We look for a crystal with a maximum zone-centre phonon frequency without LO shift of 179.26 cm⁻¹, allowing 20.00 cm⁻¹, among 8 crystals of space group Fm-3m. One candidate at a time is calculated with PET-OMat-S in UPET 0.3.1.

The following table gives the known mean atomic mass of every candidate.

| candidate | mean atomic mass (u) |
|---|---|
| MnNi6Pt | 75.27 |
| TiZn3 | 61.00 |
| Fe3Pd | 68.49 |
| Ba2CoMoO6 | 52.55 |
| InAu6Sn | 176.92 |
| CaWPb2O6 | 73.43 |
| InCu6Sn | 76.85 |
| InAg6Sn | 110.09 |

Within crystals of space group Fm-3m, the maximum zone-centre phonon frequency without LO shift has mostly been lower where the mean atomic mass is higher, according to earlier results. This rule, limited to crystals of space group Fm-3m, steers the choice of candidates.

The first candidate is TiZn3, with a maximum zone-centre phonon frequency without LO shift of 227.20 cm⁻¹. The value is too high. A higher mean atomic mass should help, so Fe3Pd (68.49 u) is next. Its result is 221.16 cm⁻¹. Since the result lies above the target, we turn to a crystal with a higher mean atomic mass. This is InCu6Sn, at 76.85 u, and it gives 212.25 cm⁻¹. Joining the last two results by a straight line, the target falls at a mean atomic mass of roughly 107.80 u. Among those left, InAg6Sn with 110.09 u is nearest, and its result is 145.30 cm⁻¹. No crystal was found. Taken together, the computed values and the search rule indicate that the wanted mean atomic mass lies between 76.85 u and 110.09 u. None of the candidates not yet computed falls there. Of the crystals computed, InCu6Sn came closest, with 212.25 cm⁻¹.